The question was what biaxial strain in the (100) plane brings the density of Ge2N2O (Cmc2_1) to 4.531 g/cm³, give or take 0.010 g/cm³. I searched for the answer with PET-MAD-S 1.6 in UPET 0.3.1. Of all the settings, only -1, 0, +1 and +2 % are open to me for runs.

I began with 0 %, which gave 4.572 g/cm³. The last result was too high, and since stretching a crystal usually lowers its density, +2 % was the sensible next setting. That run gave 4.427 g/cm³. A straight line through the last two runs reaches the target at about +0.6 %. The nearest setting I could use was +1 %, and it gave 4.500 g/cm³. I could not find a setting within the tolerance. The target, 4.531 g/cm³, lies between what I got for 0 % and for +1 %, which are next to each other in the list. +1 % is closer, with 4.500 g/cm³, and linear interpolation suggests the target would be reached near +0.6 %.